**Search among crystals of space group I4_1/amd that contain oxygen for a given density of states near the Fermi level**

The question is which of 8 crystals of space group I4_1/amd that contain oxygen reaches a density of states near the Fermi level of 1.83 states/eV per atom, within 0.02 states/eV per atom. Each candidate is calculated in turn, with PBE in VASP 6.6.1. For each candidate, earlier calculations provide the volume per atom. These values are listed below.

| candidate | volume per atom (Å³) |
|---|---|
| LiTiO2 | 8.806 |
| PdO2 | 12.893 |
| BaO2 | 25.382 |
| NaCeO2 | 15.860 |
| VO2 | 11.028 |
| MnZnO2 | 10.744 |
| NbO2 | 12.014 |
| MnFeO2 | 10.400 |

For crystals of space group I4_1/amd that contain oxygen, earlier results link volume per atom and density of states near the Fermi level. A larger volume per atom mostly comes with a higher density of states near the Fermi level. The choice below follows this.

The first candidate, MnZnO2, gives 0.08 states/eV per atom. Below the target. Next candidate: BaO2, with a larger volume per atom of 25.382 Å³. Result: 1.82 states/eV per atom. This crystal is the one sought. The search ends.